A target formation energy among crystals that contain cadmium

This search covers 13 crystals that contain cadmium. The target is a formation energy of −2.47 eV/atom, within 0.08 eV/atom. MACE-MPA-0 calculations in MACE 0.3.16 are run for one candidate at a time. Earlier calculations provide one volume per atom per candidate. The table lists these values.

```
candidate     structure  volume per atom (Å³)
Cd6SeS5           P-3m1                 21.32
Mg5CdO6            P2/m                 10.35
CdPbTe2            R-3m                 31.88
Al3InCd2O8           Cm                 11.76
Mg3ZnCd2O6           P1                 13.71
Cd3Ge3Te5S         Pmmm                 26.86
SrLi8CdB4O12       P2/m                 10.70
Zn3Cd2Se4S          R3m                 25.48
Mg2Zn3CdO6           Cm                 13.00
Cd4SiGeO8          P3m1                 14.15
MgCd2SnO4          P4mm                 14.66
Al2Cd3Pt3          Pmm2                 18.12
Li4MgCdO4          C2/m                 11.42
```

The choice of candidates follows a trend seen in earlier results for crystals that contain cadmium. In these, a larger volume per atom usually comes with a higher formation energy.

The search begins with Li4MgCdO4, which gives a formation energy of −1.85 eV/atom.

This is too high. A crystal with a smaller volume per atom is next: Mg5CdO6, with 10.35 Å³. It gives −2.51 eV/atom.

This matches the target of −2.47 eV/atom within the tolerance. It is the crystal that was sought.